At which biaxial strain in the (001) plane does the volume per atom of CsPbF3 (cubic perovskite) reach 23.26 Å³? We allow a tolerance of 0.05 Å³ and find the answer with PBE+D3(BJ) calculations in GPAW. It helps to know from the start that runs are possible only at -1.5, -0.75, 0, +0.75 and +1.5 % and at no setting in between.

The search starts at 0 %, where the result is 22.97 Å³. The value so far is too low. We know that stretching a crystal usually gives it more volume, so the next setting should lie on the side this points to. We try +1.5 %, which gives 23.51 Å³. A straight line through the last two runs reaches the target at about +0.81 %. The nearest setting available is +0.75 %, and it gives 23.24 Å³. We have reached 23.26 Å³ within the tolerance, and the search ends here.